# Search for the pressure that gives Ti2Pb2P3Cl3 (P-6m2) the wanted mean nearest-neighbour distance

The aim is to find the pressure at which Ti2Pb2P3Cl3 (P-6m2) has a mean nearest-neighbour distance of 2.6338 Å (within 0.0006 Å), using PBE calculations carried out with the unnamed code. Runs are restricted to 0, 0.5, 1 and 1.5 GPa.

At 0 GPa, the initial value is 2.6421 Å. The value obtained so far is too high. Since pressure usually brings the atoms closer together, the next run uses 1 GPa, which gives 2.6341 Å. This lies within the tolerance, so the search ends here.